Calculations with MACE-MPA-0 in MACE are run on 11 crystals that contain gallium, one after the other, until one has a volume per atom of 25.2 Å³ within 0.5 Å³. The mean atomic mass of each candidate is already known. It is listed below.

| candidate | mean atomic mass (u) |
|---|---|
| Ga5Sb2As2P (Cm) | 77 |
| Ga3InN4 (Cm) | 48 |
| Ta2Ga3Ag3 (P-4m2) | 112 |
| AlGaIn5N7 (R3m) | 55 |
| LiGa2Au (Heusler) | 86 |
| Al2Ga2In4Sb3As5 (Amm2) | 87 |
| AlGa3P2N2 (P3m1) | 41 |
| GaCu3 (Cu3Au type) | 65 |
| Ga4As3P (I-42m) | 67 |
| SrGa3 (Cu3Au type) | 74 |
| Ga3InCd2O8 (R-3m) | 48 |

Earlier results for crystals that contain gallium show that those with a higher mean atomic mass mostly have a larger volume per atom. This guides the choice.

1. The first candidate is Al2Ga2In4Sb3As5. Its volume per atom comes out at 28.8 Å³.
2. To bring the value down, a crystal with a lower mean atomic mass is chosen. This is Ga5Sb2As2P (77 u), which gives 25.3 Å³.

That is within the tolerance, so this crystal is the one sought. The search took two runs.